# Which strain along [1-100] under uniaxial stress gives Mo2SeS3 (P3m1) the band gap we want?

At which strain along [1-100] under uniaxial stress does the band gap of Mo2SeS3 (P3m1) reach 0.809 eV, to within 0.005 eV? Calculations with rSCAN in VASP can answer that. Before these calculations, the crystal structures had been relaxed with PBE+D3(BJ). The calculations can only be run at a fixed set of settings: -3, -1.5, 0, +1.5 and +3 %.

A first calculation is made at 0 %. It returns 0.796 eV.

Too low, then. To learn which way the value moves, a second calculation at +1.5 % follows, and it yields 0.744 eV.

Wrong direction, then. Trying -1.5 %, on the other side, gives 0.808 eV.

With that, the target of 0.809 eV is met within the tolerance after three runs.